Setting the mean nearest-neighbour distance of Te (Pm-3m) by means of pressure

This section looks for the pressure that gives Te (Pm-3m) a mean nearest-neighbour distance of 3.11 Å, within 0.01 Å. All runs use r2SCAN in VASP. Calculations are available only at 0, 1.5, 3 and 4.5 GPa.

The starting point is 0 GPa. There the value is 3.19 Å. A result that is too high calls for a change of setting. The change is chosen because pressure usually brings the atoms closer together. 3 GPa is taken next. It yields 3.14 Å.

By a straight line through the last two results, the target lies at about 4.8 GPa. Of the available settings, 4.5 GPa is nearest. It yields 3.11 Å. This value is close enough to the target. The search is complete.